## Search over biaxial strain in the (001) plane for a wanted in-plane stress of AlBN2 (Cm)

For AlBN2 (Cm), the biaxial strain in the (001) plane was sought at which the in-plane stress equals -2.54 GPa, within 0.50 GPa. The answer was obtained from rev-vdW-DF2 calculations in Quantum ESPRESSO. Calculations are restricted to the settings -1, -0.5, +0.5 and +1 %, and no others can be run.

A first run was made at +1 % and gave 4.95 GPa. It is known that more stretching needs more tensile stress. With the current value too high, the search was therefore moved to +0.5 %, where 2.54 GPa was found. A straight line through the last two runs reaches the target at about -0.55 %. The nearest available setting, -0.5 %, was run next and gave -2.62 GPa. The tolerance is met by this value, so the search was concluded.

A complete list of the runs is given below, in chronological order.

| strain (%) | in-plane stress (GPa) |
|---|---|
| 1 | 4.95 |
| 0.5 | 2.54 |
| -0.5 | -2.62 |